**Adjustment of pressure to a target c-axis product of resistivity and mean free path in TiAl (P4/mmm)**

The question is at which pressure the c-axis product of resistivity and mean free path of TiAl (P4/mmm) reaches 9.26 ×10⁻¹⁶ Ω m², within 0.05 ×10⁻¹⁶ Ω m². It is answered by calculations with vdW-DF-cx in VASP 6.6.1. At settings other than 0, 5, 10, 15 and 20 GPa, no runs could be done.

Starting at 0 GPa, one obtains 10.30 ×10⁻¹⁶ Ω m². At the outermost setting the first result exceeds the target. The remaining candidates all lie on one side of it, so 10 GPa follows, with the result 9.88 ×10⁻¹⁶ Ω m². A straight line fitted through the two latest points meets the target near 24.8 GPa. The closest setting available, 20 GPa, yields 9.26 ×10⁻¹⁶ Ω m². This result is close enough to the target of 9.26 ×10⁻¹⁶ Ω m², so the search stops here, after three runs in total.